Searching among crystals of two elements for a target longitudinal speed of sound

We screen 12 crystals of two elements for a longitudinal speed of sound of 4.29 km/s, allowing 0.04 km/s, with sequential PET-OMat-S calculations in UPET. We list the known mean atomic mass of the candidates below.

| candidate | structure | mean atomic mass (u) |
|---|---|---|
| MgPd3 | Cu3Au type | 85.9 |
| GeSe | rock salt | 75.8 |
| Al2Pt | I4/mcm | 83.0 |
| Ta8Pt | I4/mmm | 182.5 |
| Al2Pt | antifluorite | 83.0 |
| NiW3 | Cu3Au type | 152.6 |
| La2O3 | P-3m1 | 65.2 |
| Pt2B | Pnnm | 133.7 |
| TaW5 | Cmmm | 183.4 |
| Si7Sn5 | Cm | 65.8 |
| Co3Cu | R-3m | 60.1 |
| FeAu3 | Cu3Au type | 161.7 |

The choice of candidates follows a trend seen in earlier results for crystals of two elements. In these, a higher mean atomic mass usually comes with a lower longitudinal speed of sound.

Our first calculation, for Al2Pt (antifluorite), gives 4.51 km/s. This is too high, so we turn to a crystal with a higher mean atomic mass: MgPd3, with a mean atomic mass of 85.9 u, gives 4.28 km/s. The value matches the target of 4.29 km/s within the tolerance, so this crystal ends the search after two runs.